Among 14 crystals of two elements, one with a density of 12.5 g/cm³ is sought, within 0.4 g/cm³. The candidates are calculated one by one with BLYP in VASP.

Below is the mean atomic mass of each candidate, known before the search.

| candidate | mean atomic mass (u) |
|---|---|
| Al2Au (antifluorite) | 83.64 |
| Cu3Au (Cu3Au type) | 96.90 |
| SiC (wurtzite) | 20.05 |
| SnO2 (fluorite) | 50.24 |
| WC (Cmmm) | 97.93 |
| ScF3 (ReO3 type) | 25.49 |
| ZnSe (zinc blende) | 72.18 |
| CdO (wurtzite) | 64.20 |
| GaP (zinc blende) | 50.35 |
| NiO (rock salt) | 37.35 |
| CuAu (R-3m) | 130.26 |
| TaF3 (ReO3 type) | 59.49 |
| SiO2 (I4/mmm) | 20.03 |
| NaCl (rock salt) | 29.22 |

For crystals of two elements, earlier data link mean atomic mass and density. A higher mean atomic mass mostly comes with a higher density. The search follows this link.

The search starts with Al2Au. The result is 7.2 g/cm³.

The value falls short of the target. The search moves to a higher mean atomic mass. CuAu has 130.26 u and gives 13.0 g/cm³.

The last result is too high. A lower mean atomic mass should help, so WC (97.93 u) is calculated. It gives 12.7 g/cm³.

This crystal is the one that was searched for.